The question is at which share of Zn replaced by Cd the lattice parameter a of HgZnTe2 (Cm) reaches 7.66 Å, within 0.01 Å. I answer it with PBEsol calculations in GPAW. I can run the calculations only at the following settings: 0, 33.3, 66.7 and 100 %.

I start at 100 %. The result is 7.94 Å. Because the starting setting was already at the edge of the range and its result was too high, the search can only move in one direction. I take 33.3 % and obtain 7.75 Å. Drawing a straight line through the last two runs puts the target at roughly 2 %. I take 0 %, the nearest available, and get 7.66 Å. This is close enough to 7.66 Å, so no further run is needed.